Picking out one of the films with (110) faces by its surface energy

Which of these 10 films with (110) faces has a surface energy of 1.038 J/m², within 0.090 J/m²? We find out by calculating surface energy for one candidate after another with PBEsol in VASP 6.6.1.

For each candidate, the mean nearest-neighbour distance is already known from earlier calculations, as shown in the table.

```
candidate     crystal structure    film  mean nearest-neighbour distance (Å)
HfN(110)              rock salt   9.6 Å                                 2.18
InPd(110)             CsCl type  11.5 Å                                 2.76
ZnS(110)            zinc blende  17.0 Å                                 2.29
TiTa2C3(110)             I4/mmm   8.8 Å                                 2.11
InSb(110)           zinc blende   6.9 Å                                 2.82
InP(110)              rock salt   7.7 Å                                 2.62
NbFeSb(110)        half-Heusler   6.2 Å                                 2.47
TaTe4(110)               P4/mcc  18.4 Å                                 2.85
Ni(110)                     fcc   7.3 Å                                 2.36
MgCu(110)                  P4mm   6.6 Å                                 2.56
```

So to pick the next candidate, we lean on what earlier results show for films with (110) faces: those with a larger mean nearest-neighbour distance mostly have a lower surface energy. First up is HfN(110): 2.980 J/m². Too high. Next is InPd(110), whose mean nearest-neighbour distance is larger at 2.76 Å, and it gives 0.936 J/m². This is too low. A crystal with a smaller mean nearest-neighbour distance is next. This is InP(110), with a mean nearest-neighbour distance of 2.62 Å. It gives 0.682 J/m². So InP(110) took us further from the target, even though mean nearest-neighbour distance said otherwise. Mean nearest-neighbour distance is only a rough guide, and the search continues. Since the result is below the target, we pick NbFeSb(110) with its smaller mean nearest-neighbour distance of 2.47 Å. That gives 2.228 J/m². A straight line through the last two results puts the target at a mean nearest-neighbour distance of about 2.59 Å. The closest remaining candidate is MgCu(110), at 2.56 Å, and it gives 1.086 J/m². That's on target: MgCu(110) gives 1.086 J/m², and it took five runs in total.